Which of 9 crystals of space group C2/m has a Young's modulus of 41.58 GPa within 0.60 GPa? To answer this, candidates were calculated one after another using r2SCAN+rVV10 as implemented in the unnamed plane-wave code.

The mean nearest-neighbour distance of each candidate, as known from earlier calculations, is listed in the table below.

| candidate | mean nearest-neighbour distance (Å) |
|---|---|
| Ba2SiN2Cl2 | 2.3603 |
| PbSbS2Br | 2.7153 |
| Sr2SiN2Cl2 | 2.2533 |
| VSnSe4 | 2.5678 |
| MgCdH4O4 | 1.2064 |
| GePb3Se4 | 2.6532 |
| MnI2 | 2.8939 |
| MnSnSe4 | 2.5479 |
| La2GeI2 | 3.1678 |

Previous results for crystals of space group C2/m show a general tendency for the Young's modulus to be lower when the mean nearest-neighbour distance is larger, and candidates were chosen with this in mind.

The calculation for MnI2, the first candidate, gives 27.82 GPa. This is too low, so a crystal with a smaller mean nearest-neighbour distance was chosen next: MnSnSe4, with a mean nearest-neighbour distance of 2.5479 Å. It gives 45.54 GPa. From the last two results, a linear estimate gives a mean nearest-neighbour distance of approximately 2.6252 Å. Among the candidates not yet calculated, GePb3Se4 (2.6532 Å) is nearest, and its value is 31.33 GPa. Being below the target, this result points to a smaller mean nearest-neighbour distance. VSnSe4, with 2.5678 Å, was therefore calculated next and gives 41.97 GPa. Its value matches the target of 41.58 GPa within the tolerance, so this is the crystal being looked for.